We looked for a crystal with a band gap of 2.9 eV, give or take 0.3 eV, among 13 crystals that contain caesium. Candidates were calculated one by one with r2SCAN+D3(BJ) in GPAW. The mean nearest-neighbour distance of every candidate is already known from earlier calculations:

```
candidate	structure	mean nearest-neighbour distance (Å)
CsGeI2Br	P4/mmm	3.1000
CsPbIBr2	P4/mmm	3.2409
CsRbH2	P4/mmm	3.0694
CsPbCl3	cubic perovskite	3.0483
CsMgBiH6	P3m1	1.9346
Cs2GeF6	Fm-3m	2.1164
CsKF2	P4/mmm	2.8514
CsBe2BO3F2	R32	1.6191
CsPbICl2	P4/mmm	3.1325
CsSnI2Br	P4/mmm	3.2495
CsRbH2	R-3m	3.0362
CsTlF2	P4/mmm	2.8820
Cs3Bi	Fm-3m	4.0188
```

Earlier results for crystals that contain caesium show that those with a larger mean nearest-neighbour distance mostly have a smaller band gap. This helps decide which candidate to try next.

First up is CsPbICl2. Its band gap comes out at 1.8 eV. Since that is too low, we pick CsKF2, whose mean nearest-neighbour distance is smaller at 2.8514 Å. Its result is 5.8 eV. A straight line through the last two results puts the target at a mean nearest-neighbour distance of about 3.0552 Å. Of the crystals left, CsPbCl3 comes nearest (3.0483 Å) and gives 2.3 eV. The last two results, joined by a straight line, point to a mean nearest-neighbour distance near 3.0145 Å. Of the remaining crystals, CsRbH2 (R-3m) fits best (3.0362 Å). Its result is 2.8 eV. This crystal is the one we were after, and the search ends.